Target band gap among crystals that contain aluminium

Among 10 crystals that contain aluminium, I search for a band gap of 2.486 eV within 0.100 eV, using rSCAN in VASP 6.6.1 for one candidate after another. Before these calculations, the structures were relaxed with LDA.

The table gives the known mean atomic mass of each candidate.

| candidate | mean atomic mass (u) |
|---|---|
| Li5AlTeN2 (P4/mmm) | 24.14 |
| La2ScAlO6 (P4/mmm) | 44.58 |
| Ti2NbAl10W3 (P4mm) | 63.12 |
| Al2CO (P-6m2) | 20.49 |
| Ti2Al10W3Mo (P4mm) | 63.31 |
| Sc3AlInN5 (R3m) | 34.67 |
| Al3Ga2As5 (R3m) | 59.50 |
| Ti2TaAl10W3 (P4mm) | 68.63 |
| TaAl2Ni (I-4m2) | 73.40 |
| AlCu6Ir (R-3m) | 75.06 |

For crystals that contain aluminium, a higher mean atomic mass has mostly gone with a smaller band gap in earlier results, and this guided my choice. I start with Ti2NbAl10W3, whose band gap comes out at 0.000 eV. Too low, so next comes Al2CO with a lower mean atomic mass of 20.49 u, giving 2.526 eV. With this result, the search is complete. This is the crystal I was after.